The question is which of 12 crystals of space group P-3m1 that contain sulfur has a minimum direct gap of 1.753 eV, within 0.090 eV. The minimum direct gap is calculated one candidate at a time with rev-vdW-DF2 in Quantum ESPRESSO. Earlier calculations provide one mean nearest-neighbour distance per candidate. The table lists these values.

| candidate | mean nearest-neighbour distance (Å) |
|---|---|
| BS | 1.826 |
| GeBi4Te6S | 3.042 |
| In2SeS | 2.606 |
| ZrSeS | 2.608 |
| ZrSn2S6 | 2.585 |
| SnSeS | 2.657 |
| Mg2Al2Te2S3 | 2.439 |
| ZrHf2S6 | 2.555 |
| Sc2GeSb2S7 | 2.634 |
| HfSnS4 | 2.571 |
| WMoS4 | 2.414 |
| ZrPtS4 | 2.484 |

For crystals of space group P-3m1 that contain sulfur, earlier results link the mean nearest-neighbour distance and the minimum direct gap. Where the mean nearest-neighbour distance is larger, the minimum direct gap is mostly smaller. This guides the selection.

The calculation for Sc2GeSb2S7 comes first. It yields 0.744 eV.

The value is below the target. The next candidate needs a smaller mean nearest-neighbour distance. WMoS4 has 2.414 Å and gives 1.490 eV.

Too low, so we move to a smaller mean nearest-neighbour distance. The candidate is BS, at 1.826 Å. The calculation yields 3.202 eV.

The search does not find the wanted crystal. Its mean nearest-neighbour distance is expected between 1.826 Å and 2.414 Å, according to the results and the guiding rule. No untried candidate has a mean nearest-neighbour distance in that interval. The best result so far belongs to WMoS4, with 1.490 eV. This conclusion rests on three runs in total.